Using PET-MAD-S 1.6 in UPET, the strain along [1-100] under uniaxial stress is varied until the transverse strain of Ga3In3AsP5 (P3m1) lies within 0.1 % of -0.5 %. Runs are possible at -2, -1, +1 and +2 % only, so the answer has to be one of these settings.

With the setting at +1 %, the first result is -0.2 %. It is known that a crystal that is stretched in one direction usually shrinks across it. With the current value too high, this points to +2 %, and the result there is -0.5 %. This is within the tolerance, and the search ends after two runs.